Which of 8 films that contain sulfur has an ionisation energy of 4.868 eV, within 0.050 eV? The ionisation energy is calculated with PBE+D4 in CP2K 2026.2, one candidate at a time. All structures come from an earlier relaxation with PBE. For each candidate, the band gap is known from earlier calculations. The table shows these values.

```
candidate         crystal structure   film  band gap (eV)
BaS2(010)                      C2/c  7.2 Å            1.1
CuInS2(110)                   I-42d  5.9 Å            0.9
Hg2SeS(11-20)                  P3m1  6.5 Å            1.2
ZnCdHg2S4(010)                   Cm  4.1 Å            1.7
MgHg2SeS2(11-20)               P3m1  4.3 Å            2.1
Cd5Te2S3(100)                 I-4m2  4.4 Å            1.5
Al2CS(11-20)                   R-3m  6.4 Å            0.5
Zn5Se3S2(100)                 I-4m2  6.0 Å            2.0
```

We rely on a trend seen in films that contain sulfur. There, the ionisation energy is mostly higher when the band gap is larger. The trend applies only to films that contain sulfur.

The search begins with Hg2SeS(11-20). The result is 5.731 eV.

This is too high. The next candidate should have a smaller band gap. Al2CS(11-20), at 0.5 eV, gives 4.745 eV.

Below target. We move to a larger band gap and calculate CuInS2(110), at 0.9 eV. This gives 5.184 eV.

The range from 0.5 eV to 0.9 eV is where the wanted band gap should lie. That range follows from the results so far and the rule that guided the search. It contains no untried candidate. The closest result was 4.745 eV, for Al2CS(11-20). The search ends here without a match.